The question here is which strain along [110] under uniaxial stress sets the volume per atom of TiVO4 (P-42_1m) to 10.141 Å³, within 0.010 Å³, and we answer it with PBEsol calculations in the unnamed code. The available settings are -1, 0, +1 and +2 %, and no others.

Our first run uses -1 % and returns 9.917 Å³. The value so far is too low. Since stretching a crystal usually gives it more volume, the next run moves to 0 %, which gives 9.980 Å³. Drawing a straight line through the last two results, we expect the target at about +2.6 %. The nearest setting, +2 %, yields 10.136 Å³. This lies within the tolerance of the target, so the search ends.